The aim was to find the strain along [0001] under uniaxial stress for which the minimum direct gap of BaTiO3 (R3m) equals 3.45 eV to within 0.02 eV. To this end, r2SCAN calculations were run with Quantum ESPRESSO. Prior to these calculations, the structures were relaxed with PBE. Calculations can be performed only at the following settings: -2, -1, 0, +1 and +2 %.

Initially, 0 % was used, and 3.54 eV was obtained.

With the value above the target and only one run available, a second point was required. At -2 %, 3.35 eV was obtained.

The last two results, joined by a straight line, place the target at about -0.9 %. At -1 %, the nearest setting available, 3.44 eV was obtained.

The tolerance is met, and the search is concluded with three runs in total.